Calculations with r2SCAN in GPAW serve to determine the strain along [111] under uniaxial stress at which W (bcc) reaches a volume per atom of 15.81 Å³, within 0.01 Å³. Calculations can be carried out only at the following settings: -2.25, -1.5, -0.75 and 0 %.

At 0 %, the first run gives 15.97 Å³. At this stage the value is too high. Given that stretching a crystal usually gives it more volume, −1.5 % is the setting to try next, and it gives 15.86 Å³. The last two runs, joined by a straight line, put the target near −2.18 %. −2.25 % is the closest available setting and gives 15.81 Å³. This meets the target: at −2.25 % the result is 15.81 Å³, after three runs in total.